We need the pressure that brings the Drude plasma energy of TiAl (P4/mmm) to 5.209 eV, within 0.030 eV. Runs are made with PBEsol in Quantum ESPRESSO. Results can be obtained only for 0, 5, 10, 15 and 20 GPa.

First run, at 20 GPa: 5.454 eV. Run one was made at an extreme setting and came out too high. That leaves settings on one side only. 10 GPa is next, with a result of 5.217 eV. That meets the target of 5.209 eV within the tolerance. No further runs are needed.